The aim is to find, among 12 crystals that contain titanium, a crystal whose band gap is 2.840 eV to within 0.100 eV. Candidates are calculated one after another using PBEsol in GPAW. The crystal structures had been relaxed beforehand with PBE.

The table below gives the known mean atomic mass for every candidate.

<table>
<tr><th>candidate</th><th>structure</th><th>mean atomic mass (u)</th></tr>
<tr><td>TiSi2SnO8</td><td>Immm</td><td>29</td></tr>
<tr><td>TiVO4</td><td>Cmmm</td><td>27</td></tr>
<tr><td>TiTaCo2</td><td>Pmm2</td><td>87</td></tr>
<tr><td>HfTiZn2O6</td><td>C2/m</td><td>45</td></tr>
<tr><td>PbTiO3</td><td>I4/m</td><td>61</td></tr>
<tr><td>TiSiO4</td><td>F-43m</td><td>23</td></tr>
<tr><td>SrCaTiSnO6</td><td>Pmmm</td><td>39</td></tr>
<tr><td>TiAu</td><td>Pmma</td><td>122</td></tr>
<tr><td>ZrTiO4</td><td>P4/nbm</td><td>34</td></tr>
<tr><td>TiCo4Ge</td><td>P-6m2</td><td>59</td></tr>
<tr><td>CaTi2PbO6</td><td>P4mm</td><td>44</td></tr>
<tr><td>Hf4Ti2C3N3</td><td>Pm</td><td>74</td></tr>
</table>

Earlier results for crystals that contain titanium show that those with a higher mean atomic mass mostly have a smaller band gap. This relation guides the choice of the next candidate.

The first result, for Hf4Ti2C3N3, is 0.000 eV. Since the value falls short of the target, the next candidate has a lower mean atomic mass. This is TiSiO4 (23 u), which yields 4.002 eV. On a linear estimate from the last two results, a mean atomic mass of roughly 38 u is required. The nearest remaining candidate is SrCaTiSnO6, at 39 u, which yields 2.781 eV. This candidate satisfies the target within the tolerance, which completes the search after three runs.